The mean nearest-neighbour distance of SrZnO2 (Pnma) is to be brought to 1.999 Å, within 0.003 Å, by adjusting the thickness of a film with (100) faces. Each run is a PBEsol calculation in the unnamed plane-wave code. Results can be obtained at 5.8, 8.7, 11.6 and 14.5 Å and at no other setting.

A first run at 14.5 Å gives 2.052 Å. At the extreme setting used first, the value was too high. This leaves only the settings on one side to be tried. The run at 11.6 Å gives 2.036 Å. The previous step moved towards the target without reaching it. Continuing to 8.7 Å yields 2.022 Å. The change was in the right direction but too small, and 5.8 Å, further along, is tried next, giving 2.001 Å. The result meets the target within the tolerance, and the search stops here, after four runs.